Here is the question. Which of these 11 crystals that contain tantalum has a shear modulus of 73 GPa, within 7 GPa? We calculate the shear modulus one candidate at a time, with optB88-vdW in CP2K. Earlier calculations already give the volume per atom for each candidate. The table shows them.

```
candidate	volume per atom (Å³)
TaSe2 (Pa-3)	22.0
TaN (NiAs type)	10.8
TaC (zinc blende)	14.0
LiTaTe2 (P6_3/mmc)	23.2
TaSi (rock salt)	17.2
TiTaC2 (P4/mmm)	10.7
TaAs (rock salt)	18.4
TaN (rock salt)	10.7
TaP (rock salt)	16.3
LiTaSe2 (P6_3/mmc)	18.4
TaAs (WC type)	17.8
```

Earlier results for crystals that contain tantalum show a trend. Those with a larger volume per atom mostly have a lower shear modulus. We use this to guide the choice. We calculate LiTaSe2 first and get 50 GPa. That is too low. So we want a crystal whose volume per atom is smaller. We take TaSi, with a volume per atom of 17.2 Å³. It gives 73 GPa. This meets 73 GPa within the tolerance. So the search has found its crystal.